Tuning the maximum zone-centre phonon frequency without LO shift of HgCdTe2 (P-4m2) by pressure

The question here is the pressure at which the maximum zone-centre phonon frequency without LO shift of HgCdTe2 (P-4m2) comes to 147.9 cm⁻¹, within 1.0 cm⁻¹. It is answered by calculations with PBEsol in VASP. Calculations can be done at 0, 1, 2, 3 and 4 GPa and at no other setting.

The search begins at 4 GPa, with a result of 172.2 cm⁻¹. A value that is too high at the outermost setting leaves a single direction open. The search therefore continues with 2 GPa and obtains 160.7 cm⁻¹.

A linear estimate from the last two runs puts the target at about -0.2 GPa. The nearest available setting, 0 GPa, gives 147.3 cm⁻¹. This agrees with 147.9 cm⁻¹ to within the tolerance, and the search is complete.